# Finding the pressure at which TiSi2 (Fddd) reaches a set Debye temperature

Goal: a Debye temperature of 778 K for TiSi2 (Fddd), within 3 K, by adjusting the pressure. All runs use PBEsol in VASP 6.6.1. In this workflow I am limited to the settings 0, 4, 8 and 12 GPa.

Starting at 0 GPa, I get 735 K. Run one was made at the extreme setting and fell short of the target. With the remaining settings all on one side, 8 GPa came next. Its result was 771 K. Still short of the target, I go further in the same direction, to 12 GPa, which gives 786 K. Between the neighbouring settings 8 GPa and 12 GPa the result passes 778 K, but it lands within the tolerance at neither. The nearest result is 771 K, at 8 GPa. A straight-line estimate places the target at about 9.9 GPa.